### Picking one of the crystals of three elements to match a Debye temperature

Question: which of 11 crystals of three elements has a Debye temperature of 538.4 K, within 8.0 K? Debye temperature was calculated one candidate at a time with MACE-MPA-0 in MACE.

For guidance, the known mean atomic mass of every candidate is listed below.

| candidate | mean atomic mass (u) |
|---|---|
| AlFe3N4 (R3m) | 31.3 |
| AlInO3 (cubic perovskite) | 38.0 |
| LaScO3 (P2_1/m) | 46.4 |
| Li2Mg3Au (P-3m1) | 47.3 |
| Co6NiPd (Pmm2) | 64.8 |
| Fe2Co2Ni (R3m) | 57.6 |
| ScZnAu6 (C2/m) | 161.5 |
| Y3Zn2Ag (P4/mmm) | 84.2 |
| Ga2AsP (R-3m) | 61.3 |
| Ni2AuSn (P4/mmm) | 108.3 |
| GaInS3 (P6_3/mmc) | 56.1 |

Among crystals of three elements, a higher mean atomic mass has mostly gone with a lower Debye temperature in earlier results, so the search uses that.

The calculated Debye temperature of Ni2AuSn, the first candidate, is 257.6 K.

The result is too low. AlInO3, whose mean atomic mass is 38.0 u and so lower, gives 538.8 K.

That is close enough to 538.4 K to be within the tolerance, so this crystal is the one sought.